Among 11 crystals of space group P6_3mc, the aim was to find one whose minimum optical phonon frequency is 57.48 cm⁻¹, give or take 2.00 cm⁻¹. Each candidate was calculated in turn with PET-OMat-S+D3(BJ), using UPET 0.3.1. Here are the volumes per atom of the candidates, as known from previous calculations:

| candidate | volume per atom (Å³) |
|---|---|
| SiSnC2 | 13.08 |
| Ga2TeSe | 27.25 |
| VInC2 | 13.79 |
| WSeS | 18.71 |
| MgZnSe2 | 24.28 |
| SiPbC2 | 14.05 |
| In2SeS | 27.90 |
| Ga2SeS | 23.04 |
| Al2SeS | 22.95 |
| In3As2P | 27.56 |
| ZnIn2S4 | 22.74 |

I chose candidates with one trend in mind: in earlier results for crystals of space group P6_3mc, those with a larger volume per atom tend to have a lower minimum optical phonon frequency. The search began with MgZnSe2, giving 32.02 cm⁻¹. Too low, so I moved to a crystal with a smaller volume per atom, namely WSeS (18.71 Å³), which gave 23.35 cm⁻¹. With WSeS the search went backwards, despite the rule of thumb, so the volume per atom evidently isn't everything. Since the result is below the target, I picked SiSnC2, whose volume per atom is smaller, at 13.08 Å³. It came out at 85.55 cm⁻¹. A straight line through the last two results puts the target at a volume per atom of about 15.62 Å³. Of those left, SiPbC2 comes nearest with 14.05 Å³, and it gave 57.80 cm⁻¹. So this is the crystal in question, and the search ended after four runs.